A worked example: the mean nearest-neighbour distance of GaAlP2 (P-4m2) as a function of the biaxial strain in the (110) plane

Suppose we need the mean nearest-neighbour distance of GaAlP2 (P-4m2) to be 2.361 Å, to within 0.001 Å. At which biaxial strain in the (110) plane does that happen? Calculations with PET-OMAD-S in UPET 0.3.1 can tell us. Before you choose, check which settings are available. The calculations exist only for 0, +1.2, +2.4 and +3.6 %.

Starting at +3.6 %, the result is 2.389 Å. So far the value is too high. Since stretching a crystal usually moves its atoms apart, the next setting should lie on the side this points to, so we try +1.2 %. It gives 2.370 Å. From the last two runs, a linear estimate puts the target at roughly +0.1 %. We take 0 %, the nearest available setting, and obtain 2.361 Å. We are now within the tolerance, which ends the search after three runs.

Below, each run from the steps above appears once, in the same order as in the text.

\begin{tabular}{lr}
\hline
strain (\%) & mean nearest-neighbour distance (Å) \\
\hline
3.6 & 2.389 \\
1.2 & 2.370 \\
0 & 2.361 \\
\hline
\end{tabular}